The aim was a uniaxial stress of 0.265 GPa for PdBrCl (Cc), within 0.050 GPa, by varying the strain along [100] under uniaxial stress. Calculations used rev-vdW-DF2 in VASP. Only -2, -1, +1 and +2 % are available as settings for the runs.

At -1 %, the result is -0.293 GPa.

The current result is too low. Because more stretching needs more tensile stress, the search moved to +1 %, which gave 0.235 GPa.

This meets the target within the tolerance. The search required two runs.